My aim was to find a crystal among 13 bismuth-doped crystals with a change in volume per atom of 1.17 %, allowing a deviation of 0.10 %. Each candidate was calculated separately with PBEsol in GPAW.

Earlier calculations give the distance to the site's neighbours for every candidate. I list them below.

| candidate | crystal structure | defect | mean distance to neighbours (Å) |
|---|---|---|---|
| ZnCdCu4Sn2S8 | P-42m | Bi-doped, cell of 32 atoms | 2.621 |
| SnC | zinc blende | Bi-doped, cell of 32 atoms | 2.312 |
| GePb | P3m1 | Bi-doped, cell of 24 atoms | 3.557 |
| Cs2SnI6 | Fm-3m | Bi-doped, cell of 36 atoms | 3.052 |
| Si3PbC4 | P3m1 | Bi-doped, cell of 32 atoms | 2.215 |
| Ge3SnSe8 | P-4 | Bi-doped, cell of 24 atoms | 2.747 |
| Ge4Te2SeS | Pm | Bi-doped, cell of 32 atoms | 2.938 |
| SiGe3O8 | Cmmm | Bi-doped, cell of 24 atoms | 2.129 |
| TaGe2 | P6_222 | Bi-doped, cell of 27 atoms | 2.886 |
| Zr3Tl | Pm-3n | Bi-doped, cell of 32 atoms | 3.126 |
| PtSn2 | fluorite | Bi-doped, cell of 24 atoms | 2.882 |
| SrAgSF | P4/nmm | Bi-doped, cell of 32 atoms | 2.686 |
| Si4GeC | P3m1 | Bi-doped, cell of 24 atoms | 2.354 |

Earlier results for bismuth-doped crystals show that those with a larger distance to the site's neighbours mostly have a smaller change in volume per atom. I used this to guide my choice.

My first calculation was for Bi-doped GePb, with a result of -0.26 %. This was too low, so I chose a crystal with a smaller distance to the site's neighbours next: Bi-doped Zr3Tl, whose distance to the site's neighbours is 3.126 Å. It gave 0.33 %. I drew a straight line through my last two results, which reaches the target at a distance to the site's neighbours of roughly 2.512 Å. I therefore chose Bi-doped ZnCdCu4Sn2S8, whose distance to the site's neighbours is 2.621 Å, and got 1.37 %. A straight line through the last two results puts the target at a distance to the site's neighbours of about 2.718 Å. Of the candidates left, Bi-doped Ge3SnSe8 (2.747 Å) comes nearest, and it gave 1.22 %. This crystal matches the target of 1.17 % within the tolerance, which ended my search.